**Search for a target maximum zone-centre phonon frequency without LO shift among crystals that contain carbon**

The search seeks, among 11 crystals that contain carbon, one with a maximum zone-centre phonon frequency without LO shift of 3174.1 cm⁻¹ to within 100.0 cm⁻¹, calculating each candidate in turn with PET-MAD-S 1.6+D3(BJ) in UPET.

The table lists the mean nearest-neighbour distance of each candidate as obtained in earlier calculations.

```
candidate          mean nearest-neighbour distance (Å)
HfSi4C5 (I-4m2)                                   1.92
Si3SnC4 (P3m1)                                    1.90
SnC (zinc blende)                                 2.18
H2C3S2 (P2_1/c)                                   1.31
Al2CS (P3m1)                                      2.03
SrC2 (C2/m)                                       1.75
H6Se4C13 (P-1)                                    1.31
Si3PbC4 (P3m1)                                    1.91
SiPbCS (R3m)                                      2.03
BaC2 (C2/m)                                       1.82
Si2PbC3 (Imm2)                                    1.93
```

Among crystals that contain carbon, a larger mean nearest-neighbour distance has mostly gone with a lower maximum zone-centre phonon frequency without LO shift in earlier results. The choice of candidates follows this rule. Si3SnC4 is taken first and gives 925.6 cm⁻¹. To raise the result, H2C3S2, with a smaller mean nearest-neighbour distance of 1.31 Å, is calculated next: 3223.5 cm⁻¹. It is thus the crystal sought, found after two runs.